### The defect formation energy across zinc vacancies and the search for a target value

The task is to find, among 15 zinc vacancies, a crystal whose defect formation energy is 4.0 eV, within 0.2 eV. Each candidate is calculated in turn with PBEsol as implemented in VASP. Values of the outward shift of the neighbours are already available for all candidates from earlier calculations and are summarized in the following table.

| candidate | crystal structure | defect | mean outward shift of neighbours (Å) |
|---|---|---|---|
| MgZn2Te3 | P3m1 | Zn vacancy (site 1 of 2), cell of 23 atoms | -0.14 |
| ZnCdSn2O6 | R3 | Zn vacancy, cell of 39 atoms | 0.12 |
| ZnSiO3 | R32 | Zn vacancy, cell of 39 atoms | 0.04 |
| Zn2AgAu | Heusler | Zn vacancy, cell of 31 atoms | -0.08 |
| Mg3Zn3Se5O | R3 | Zn vacancy (site 2 of 3), cell of 23 atoms | 0.44 |
| Zn3Cd2S5 | R3m | Zn vacancy (site 3 of 3), cell of 29 atoms | -0.03 |
| Zn3BeO4 | I-42m | Zn vacancy (site 1 of 2), cell of 31 atoms | 0.22 |
| MgZnGe2O6 | R3 | Zn vacancy, cell of 39 atoms | 0.08 |
| ZnS | P6_3mc | Zn vacancy (site 2 of 2), +1.6% biaxial strain in the (0001) plane, cell of 31 atoms | -0.03 |
| ZnSe2 | Pa-3 | Zn vacancy, cell of 23 atoms | -0.03 |
| Zn5CdO6 | R3 | Zn vacancy (site 1 of 3), cell of 23 atoms | 0.25 |
| Zn3SiGe2N6 | C2/m | Zn vacancy (site 1 of 2), cell of 35 atoms | 0.07 |
| ZnAlInO4 | Imma | Zn vacancy, cell of 27 atoms | 0.14 |
| MgZn5O6 | P3m1 | Zn vacancy (site 2 of 5), cell of 35 atoms | 0.31 |
| MgZn3O4 | Amm2 | Zn vacancy (site 2 of 2), cell of 31 atoms | 0.21 |

In zinc vacancies, as earlier results show, those with a larger outward shift of the neighbours mostly also have a higher defect formation energy. The search is directed accordingly. The first candidate is the Zn vacancy in Zn2AgAu, with a defect formation energy of 0.7 eV. The result lies below the target. Moving to a larger outward shift of the neighbours, we calculate the Zn vacancy in Zn3BeO4 (outward shift of the neighbours 0.22 Å) and find 5.0 eV. The last two results define a straight line that reaches the target at an outward shift of the neighbours of about 0.15 Å. The nearest candidate still available is the Zn vacancy in ZnAlInO4, with 0.14 Å, and its result is 6.1 eV. Against the expected trend, the Zn vacancy in ZnAlInO4 moves the result away from the target, which shows that the outward shift of the neighbours is not all that counts. We continue the search. With the result above the target, we continue with the Zn vacancy in Zn3Cd2S5, whose outward shift of the neighbours is smaller at -0.03 Å. It gives 4.0 eV. The search thus ends with this crystal, which meets the target within the tolerance.